# Adjustment of the share of Te replaced by S for a chosen transverse speed of sound of CdTe (zinc blende)

This section determines the share of Te replaced by S at which CdTe (zinc blende) has a transverse speed of sound of 1.87 km/s, to within 0.05 km/s, using PET-OMat-S calculations in UPET. I could run the calculations only at the following settings: 0, 25, 50, 75 and 100 %.

A first run at 25 % resulted in 1.57 km/s. As the result was below the target and its direction of change was not yet known, I tried 0 % next and obtained 1.53 km/s. Moving in that direction increased the distance from the target, so the next setting was 75 %, on the other side. It gave 1.77 km/s. The change was in the right direction but too small. A run at 100 % gave 2.01 km/s. This search found no suitable setting. For the neighbouring settings 75 % and 100 %, the results lie on either side of 1.87 km/s, each outside the tolerance. I take 75 %, at 1.77 km/s, as the closest, and linear interpolation suggests about 85 %.